### The pressure at which KScSn2O6 (P4/mmm) reaches a given lattice parameter c

At what pressure does the lattice parameter c of KScSn2O6 (P4/mmm) come to 7.97 Å, within 0.01 Å? This is answered by calculations with MACE-MPA-0+D3(BJ), carried out in MACE 0.3.16. The data set contains runs for 0, 4, 8 and 12 GPa, and for no other settings.

At 4 GPa, the first calculation gives 8.02 Å.

We know that pressure usually shortens the lattice parameters. With the value so far too high, the next run is placed at 12 GPa. It gives 7.92 Å.

From a straight line through the last two points, the target lies at about 8.0 GPa. The run at 8 GPa, which is closest to that, gives 7.97 Å.

The result is within the tolerance, so the search stops here.